This report covers a search among 9 crystals of space group P3m1 for a volume per atom of 12.114 Å³ within 0.400 Å³. Each candidate is calculated separately with PET-OMat-S in UPET 0.3.1.

For guidance, the mean atomic mass of each candidate is known and tabulated here.

<table>
<tr><th>candidate</th><th>mean atomic mass (u)</th></tr>
<tr><td>TaNbCrMoC2</td><td>74.30</td></tr>
<tr><td>Si3SnC4</td><td>31.38</td></tr>
<tr><td>Co2Pd2Te2SeS</td><td>87.12</td></tr>
<tr><td>Sc3GaIn4N8</td><td>48.50</td></tr>
<tr><td>Rh3Mo7</td><td>98.04</td></tr>
<tr><td>Li3Cu5</td><td>42.32</td></tr>
<tr><td>Ag3Au7Sn2Bi3</td><td>171.12</td></tr>
<tr><td>Cu2BrCl</td><td>60.61</td></tr>
<tr><td>InBSbN</td><td>65.35</td></tr>
</table>

Earlier results for crystals of space group P3m1 show that those with a higher mean atomic mass mostly have a larger volume per atom. This guides the choice of candidates.

1. Starting with Rh3Mo7, the calculated volume per atom is 15.377 Å³.
2. This is too high, so a crystal with a lower mean atomic mass is next: InBSbN, with 65.35 u. It gives 17.807 Å³.
3. InBSbN deviates from the expected trend: its value moved away from the target. Mean atomic mass alone does not determine the outcome. Continuing. Since the result is above target, Li3Cu5 is chosen for its lower mean atomic mass of 42.32 u. It gives 12.626 Å³.
4. Since the result is above target, Si3SnC4 is chosen for its lower mean atomic mass of 31.38 u. It gives 11.901 Å³.

That matches the target of 12.114 Å³, so this crystal is the one sought. The search is complete after four runs.